Searching crystals of space group I4/mcm that contain oxygen for a given lattice parameter a

Which of 12 crystals of space group I4/mcm that contain oxygen has a lattice parameter a of 5.613 Å? A deviation of up to 0.020 Å is accepted. The lattice parameter a is computed with r2SCAN in VASP, for one crystal after another. The table below gives the known mean atomic mass of each candidate.

| candidate | mean atomic mass (u) |
|---|---|
| CaZrO3 | 36 |
| CaSnO3 | 41 |
| AlInO3 | 38 |
| SrTiO3 | 37 |
| ScAlO3 | 24 |
| SrMoO3 | 46 |
| BaZrO3 | 55 |
| HfCdO3 | 68 |
| SrZrO3 | 45 |
| TiZnO3 | 32 |
| SrHfO3 | 63 |
| MnCdO3 | 43 |

Earlier results for crystals of space group I4/mcm that contain oxygen show that those with a higher mean atomic mass mostly have a larger lattice parameter a. This guides the choice of candidates.

Candidate one is ScAlO3. It yields 5.107 Å. This result is too low. The next candidate therefore has a higher mean atomic mass. It is SrMoO3, with a mean atomic mass of 46 u. Its result is 5.624 Å. This crystal is the one that was looked for. The search ends here.